Target: a density of states near the Fermi level of 0.664 states/eV per atom (tolerance 0.020 states/eV per atom) among 10 films that contain molybdenum. I run PBEsol in VASP on one candidate after another.

I collect the mean nearest-neighbour distance of each candidate from earlier calculations in the table below.

| candidate | crystal structure | film | mean nearest-neighbour distance (Å) |
|---|---|---|---|
| Ti2Mo2CN3(100) | Imm2 | 7.2 Å | 2.05 |
| NbMoAs2(11-20) | P-6m2 | 9.5 Å | 2.52 |
| MoP4(001) | C2/c | 8.1 Å | 2.22 |
| NbMo2(10-10) | P-3m1 | 11.6 Å | 2.61 |
| TiMoP2(010) | Imm2 | 8.2 Å | 2.40 |
| ZrMoN2(11-20) | P-6m2 | 7.3 Å | 2.10 |
| RuW2Mo(010) | – | 9 Å, Ru at the surface | 2.62 |
| ReWMo(110) | – | 9 Å, Re at the surface | 2.62 |
| TaW2Mo3(010) | Cmm2 | 6.7 Å | 2.68 |
| Nb2WMo2(100) | C2/m | 19.5 Å | 2.68 |

For films that contain molybdenum, earlier results suggest that the density of states near the Fermi level is mostly higher where the mean nearest-neighbour distance is larger. I pick candidates on that basis.

First candidate: MoP4(001). Its density of states near the Fermi level comes out as 0.371 states/eV per atom. Below target, so I go to NbMoAs2(11-20), with a larger mean nearest-neighbour distance of 2.52 Å, and get 0.750 states/eV per atom. Linear estimate: a mean nearest-neighbour distance of about 2.45 Å. Among the remaining crystals TiMoP2(010) comes closest at 2.40 Å. It gives 0.676 states/eV per atom. This is the crystal I was looking for, and the search ends after three runs.